Calculations with the unnamed code at the r2SCAN level are employed to determine the strain along [010] under uniaxial stress at which the volume per atom of TiSiO4 (P2) equals 15.7 Å³ within 0.1 Å³. Calculations are available only at -3.6, -2.4, -1.2 and 0 %, so the answer has to be drawn from these settings.

The first run, at 0 %, gives 16.3 Å³. The result so far was too high, and since stretching a crystal usually gives it more volume, the next run used -2.4 %, which gave 15.9 Å³. A linear estimate based on the two latest runs gives roughly -3.6 %, and the calculation at the closest available setting, -3.6 %, returns 15.7 Å³. As this result falls within the tolerance around the target of 15.7 Å³, the search stopped at this point.